Screening crystals of space group Pmn2_1 that contain oxygen for a given band gap

The goal is a crystal with a band gap of 2.3 eV. A deviation of up to 0.1 eV is accepted. There are 8 crystals of space group Pmn2_1 that contain oxygen to choose from. We calculate them one by one with r2SCAN+rVV10 in VASP. The following table lists the volume per atom of the candidates. All values come from earlier calculations.

```
candidate  volume per atom (Å³)
HfSnO4                   12.207
InHO2                     9.948
AlHO2                     6.962
WMoO6                    12.257
CdSnO2                   15.449
GeSnO2                   17.526
SnO                      18.881
PbO                      18.698
```

Earlier work on crystals of space group Pmn2_1 that contain oxygen shows a trend. A larger volume per atom mostly comes with a smaller band gap. The next candidate is chosen with this in mind.

We start with HfSnO4. The calculated band gap is 3.1 eV.

The value exceeds the target. A larger volume per atom is called for. CdSnO2 has 15.449 Å³ and gives 0.6 eV.

The last two results define a straight line. It meets the target at a volume per atom of about 13.244 Å³. WMoO6, at 12.257 Å³, is nearest among those left. It yields 1.6 eV.

The search aimed at 2.3 eV. From the results and the guiding rule, the volume per atom of the wanted crystal should fall between 12.207 Å³ and 12.257 Å³. No untried candidate lies there. The value for WMoO6, 1.6 eV, came closest. The search therefore ended without a result.